**Finding the pressure that gives AlCo (CsCl type) a chosen volume per atom**

What pressure brings the volume per atom of AlCo (CsCl type) to 11.42 Å³? We accept anything within 0.03 Å³ and find it with CHGNet 0.3.0 calculations in the chgnet package. The settings we can run are 0, 3, 6 and 9 GPa, and those are the only ones available to us.

At 9 GPa, our first calculation comes out at 11.11 Å³.

The value so far is too low. We know that pressure lowers the volume per atom, so the next setting should be on the side this points to. That is 3 GPa, and it gives 11.42 Å³. That is within the tolerance of the target, so the search ends here.